The question is: what biaxial strain in the (001) plane brings the mean nearest-neighbour distance of TaNb2VN4 (Pmm2) to 2.157 Å, to within 0.001 Å? The calculations use PET-OMAD-S+D3(BJ) in UPET 0.3.1. Runs can be done at 0, +1, +2 and +3 %, and at no other setting.

Run 1 is at +1 % and gives 2.148 Å.

At this point the result is too low. It is known that stretching a crystal usually moves its atoms apart. Applying this, the next setting is +2 %, and the run gives 2.157 Å.

This is within the tolerance, so the search ends.